### Finding the biaxial strain in the (100) plane that gives CuSbS2 (Pnma) a target mean nearest-neighbour distance

This entry searches for the biaxial strain in the (100) plane at which CuSbS2 (Pnma) has a mean nearest-neighbour distance of 2.3025 Å, within 0.0010 Å. All runs use PBEsol in the unnamed plane-wave code. Runs are available only at -2.4, -1.2, 0, +1.2 and +2.4 %.

The first run is at 0 %. It gives 2.3179 Å. Current value: too high. It is known that stretching a crystal usually moves its atoms apart. That points to -1.2 %, which gives 2.3102 Å.

A straight line through the two latest runs meets the target at about -2.4 %. At -2.4 %, the nearest setting, the run gives 2.3020 Å. This is within the tolerance. The search ends.

For reference, the table repeats all runs in the order they were carried out.

```
strain (%),mean nearest-neighbour distance (Å)
0,2.3179
-1.2,2.3102
-2.4,2.3020
```